For 11 molybdenum vacancies, a defect formation energy of 5.8 eV is sought, within 0.1 eV. One candidate at a time is calculated, using PBE+D3(BJ) in VASP.

Earlier calculations give the following values of outward shift of the neighbours for the candidates.

| candidate | crystal structure | defect | mean outward shift of neighbours (Å) |
|---|---|---|---|
| WMoS4 | R3m | Mo vacancy, cell of 23 atoms | -0.02 |
| Ta2Mo2SeS7 | P3m1 | Mo vacancy (site 1 of 2), cell of 35 atoms | 0.03 |
| WMoTe2S2 | P3m1 | Mo vacancy (next to 3 S and 3 Te), cell of 35 atoms | -0.04 |
| WMo3Se4S4 | P3m1 | Mo vacancy (site 1 of 3), cell of 35 atoms | 0.01 |
| W2Mo2TeSe7 | P3m1 | Mo vacancy (next to 6 Se), cell of 35 atoms | -0.02 |
| WMoTeSe3 | P3m1 | Mo vacancy (next to 6 Se), cell of 35 atoms | 0.00 |
| NbMoS4 | P-6m2 | Mo vacancy, cell of 23 atoms | 0.04 |
| W2Mo2Se3S5 | P3m1 | Mo vacancy (site 1 of 2), cell of 35 atoms | 0.07 |
| Nb2Mo2Te3Se5 | Pm | Mo vacancy (site 1 of 2), cell of 23 atoms | -0.04 |
| Mo2Se3S | P3m1 | Mo vacancy (next to 6 Se), cell of 23 atoms | -0.08 |
| Mo4Se3S5 | P3m1 | Mo vacancy (site 2 of 4), cell of 35 atoms | -0.11 |

Among molybdenum vacancies, a larger outward shift of the neighbours has mostly been found together with a higher defect formation energy. The choice of candidates is guided by this.

1. For the Mo vacancy in WMoTeSe3, taken first, a defect formation energy of 5.4 eV is found.
2. This is too low. So a crystal with a larger outward shift of the neighbours is taken next: the Mo vacancy in Ta2Mo2SeS7, with 0.03 Å. It gives 6.2 eV.
3. A straight line through the last two results puts the target at an outward shift of the neighbours of about 0.01 Å. Of the crystals left, the Mo vacancy in WMo3Se4S4 comes nearest, with 0.01 Å. It gives 5.8 eV.

This is the crystal that was looked for, and the search ends.